Finding the pressure for a set maximum zone-centre phonon frequency without LO shift in SrF2 (fluorite)

The task is to find the pressure that brings the maximum zone-centre phonon frequency without LO shift of SrF2 (fluorite) to 300.8 cm⁻¹, within 2.0 cm⁻¹. Each run uses PBE in VASP 6.6.1. Runs are possible at 0, 2, 4, 6 and 8 GPa only.

The search begins at 0 GPa, which yields 272.4 cm⁻¹. The first result, from a setting at the end of the range, lies below the target. The remaining settings all lie on one side, and the search picks 4 GPa from them. This run returns 296.3 cm⁻¹.

The last step moved the right way but not far enough, so the next run goes further, to 6 GPa. It gives 308.1 cm⁻¹. The search ends without a match. The results for 4 GPa and 6 GPa, two adjacent settings, enclose 300.8 cm⁻¹ but both miss the tolerance. Of the two, 4 GPa comes closest with 296.3 cm⁻¹. Interpolating linearly between them gives an estimate of about 4.8 GPa.

The table that follows collects the runs described above in chronological order.

| pressure (GPa) | max. phonon at Γ, no LO shift (cm⁻¹) |
|---|---|
| 0 | 272.4 |
| 4 | 296.3 |
| 6 | 308.1 |